# Matching a target lattice parameter c within crystals of space group Pmn2_1

Which of 11 crystals of space group Pmn2_1 has a lattice parameter c of 4.46 Å, within 0.03 Å? Lattice parameter c is calculated one candidate at a time with rigid-ion Morse in LAMMPS.

Known mean atomic mass of the candidates:

```
candidate  mean atomic mass (u)
ZrSnO4                     45.7
GeSnO4                     42.6
BaSrZr2O6                  50.3
MgZn3O4                    35.6
TiSiO4                     23.3
SiGeO4                     27.5
ZrGeO4                     38.0
ZrSiO4                     30.6
SnSiO4                     35.1
TiGeO4                     30.7
TiSnO4                     38.4
```

For crystals of space group Pmn2_1, earlier results link a higher mean atomic mass mostly to a larger lattice parameter c, which guides the next choice.

First candidate: ZrSnO4, lattice parameter c 4.81 Å.

To bring the result down, TiSnO4 was tried, having a lower mean atomic mass of 38.4 u. It gives 4.66 Å.

The last two results, joined by a straight line, reach the target at a mean atomic mass of approximately 28.7 u. The next candidate is therefore SiGeO4 (27.5 u), giving 4.34 Å.

Linear estimate from the last two results: mean atomic mass about 31.6 u. Closest remaining is TiGeO4, at 30.7 u, giving 4.50 Å.

By a straight line through the last two points, the target lies near 29.9 u in mean atomic mass. ZrSiO4 (30.6 u) is nearest and gives 4.48 Å.

It is within tolerance, so this is the crystal sought.